The target was a shear modulus of 104.43 GPa, within 3.00 GPa, among 11 crystals of space group R3m. Calculations used PET-OMat-S in UPET, one candidate at a time.

For reference, the candidates' mean nearest-neighbour distances from earlier calculations were as follows.

| candidate | mean nearest-neighbour distance (Å) |
|---|---|
| AlInCdO4 | 2.02 |
| Ta2CoNiSi2 | 2.43 |
| Al4InSb5 | 2.71 |
| Ni3Ag4Rh | 2.64 |
| ZrHfAl4C5 | 2.09 |
| Ga2In2SbAs3 | 2.58 |
| B7Sb2As2P3 | 2.05 |
| PtGeTeS | 2.66 |
| TiNi9Mo2 | 2.51 |
| Mg4Cd4Se3S5 | 2.54 |
| Sn4Se3S5 | 2.64 |

Earlier data on crystals of space group R3m linked a larger mean nearest-neighbour distance with a lower shear modulus in most cases. This relation, limited to crystals of space group R3m, directed the search.

1. Candidate 1, ZrHfAl4C5, gave a shear modulus of 129.58 GPa.
2. Above target, so the search moved to a larger mean nearest-neighbour distance: TiNi9Mo2 (2.51 Å) gave 80.12 GPa.
3. Since the value fell short of the target, Ta2CoNiSi2 was chosen for its smaller mean nearest-neighbour distance of 2.43 Å. Its result was 91.86 GPa.

After three runs, no crystal was found. The results and the search rule placed the mean nearest-neighbour distance of the wanted crystal between 2.09 Å and 2.43 Å, and none of the remaining candidates lay in that interval. The nearest value came from Ta2CoNiSi2, with 91.86 GPa.